## Determining the pressure that yields a target lattice parameter b in La2Al6AuPt (Cm)

At which pressure does the lattice parameter b of La2Al6AuPt (Cm) come to 4.308 Å, within a tolerance of 0.003 Å? Calculations with PBEsol, carried out in GPAW, are used to answer this. Runs were possible at 0, 1, 2 and 4 GPa only, and the discussion below is confined to these settings.

At 0 GPa, the initial calculation yields a value of 4.341 Å.

At 1 GPa, the calculation gives 4.324 Å. This setting was selected because the preceding value was too high and because pressure usually shortens the lattice parameters.

From the last two runs, a linear estimate gives about 1.9 GPa. Of the available settings, 2 GPa lies closest, and it yields 4.308 Å.

This lies within the tolerance, and the search therefore ends after three runs.